Target: a maximum zone-centre phonon frequency without LO shift of 887.75 cm⁻¹, within 20.00 cm⁻¹, among 16 crystals that contain oxygen. Candidates are computed one by one using MACE-MPA-0 in MACE. From earlier calculations, the candidates have the following mean nearest-neighbour distances:

```
candidate,mean nearest-neighbour distance (Å)
HfWO5 (I4mm),1.9017
BaMgPt6O8 (Pm-3),2.1477
SrCaTi2O6 (I-42m),2.0853
Al2CO (P-4m2),1.9327
KHf2BiO6 (I-42m),2.1955
GaInSiGeO7 (P1),1.7645
CaMgO4 (P2_1/c),1.7413
LaRu2BiO6 (R32),2.1254
Y2TiSiO7 (Cm),1.8187
BaCaYBiO6 (F-43m),2.3066
AlGa3O6 (Cm),1.8738
AlInCu2O5 (P6_3/mmc),1.9684
MgIn4P4O (P-43m),2.3566
SrLaScO4 (I4mm),2.1571
Ba2TiPbO6 (Amm2),2.1503
HfGe2SnO8 (P-4m2),1.9413
```

Following earlier results for crystals that contain oxygen, in which a larger mean nearest-neighbour distance mostly came with a lower maximum zone-centre phonon frequency without LO shift, the choice is made accordingly. The search begins with MgIn4P4O, at 392.82 cm⁻¹. Too low. Next is Y2TiSiO7, with the smaller mean nearest-neighbour distance of 1.8187 Å, giving 888.14 cm⁻¹. The target, 887.75 cm⁻¹, is met within tolerance, so the search ends with this crystal after two runs.